The question is this. At what share of N replaced by P does the lattice parameter a of BN (zinc blende) reach 4.522 Å, within 0.050 Å? We answer it with PBEsol calculations in VASP. The available settings are 0, 25, 50, 75 and 100 %. No others can be run.

At 25 %, the starting point, the value is 3.875 Å. That is too low. One run cannot show which way to go, so we try a second setting, at 50 %. It gives 4.099 Å. From the last two runs, a linear estimate gives roughly 97 %. The closest setting we can use is 100 %. There the value is 4.521 Å. That lies within the tolerance. The search is complete after three runs.